Which biaxial strain in the (10-10) plane brings the volume per atom of SiGe (P-6m2) to 21.665 Å³ within 0.030 Å³? Runs with PBE in GPAW answer this. The search is limited to -1.5, -1, -0.5 and 0 %. Runs at other settings are not possible.

The first run, at 0 %, gives 22.078 Å³. Because stretching a crystal usually gives it more volume, a result that is too high calls for a move toward -0.5 %. That run gives 21.904 Å³. From the last two runs, a straight line hits the target at roughly -1.19 %. At -1 %, the closest setting, the result is 21.732 Å³. That is closer, but not there yet. Going further, to -1.5 %, gives 21.562 Å³. The search ends without a match. The target of 21.665 Å³ falls between the results for -1.5 % and -1 %, but both miss the tolerance. -1 % comes closest, at 21.732 Å³. Linear interpolation gives about -1.20 % for the target.